Runs with AM05 in SIESTA 5.4.2 were used to locate the strain along [100] under uniaxial stress at which the volume per atom of SrMg2N2 (P4mm) equals 16.43 Å³ to within 0.01 Å³. The set of possible settings is fixed: -1.5, -1, -0.5 and 0 %.

I started at 0 %, which gives 16.49 Å³. So far the value is too high. The next setting follows from the fact that stretching a crystal usually gives it more volume, which points to -0.5 %. Its result is 16.43 Å³. That result is within the tolerance of the target, which ends the search.